For Ag5BrCl4 (C2/m), we search for the biaxial strain in the (001) plane at which the density equals 6.200 g/cm³ within 0.009 g/cm³. All runs use PBEsol in VASP 6.6.1. Runs are possible at -3, -1.5, 0, +1.5 and +3 %, and at no other setting.

A first run at +1.5 % returns 6.061 g/cm³. The current result is too low. We use the fact that stretching a crystal usually lowers its density and choose 0 % as the next setting. This run gives 6.103 g/cm³. A linear estimate puts the target at about -3.5 %. The closest available setting is -3 %, which yields 6.202 g/cm³. With this run the target 6.200 g/cm³ is met within the tolerance. The search is complete after three runs.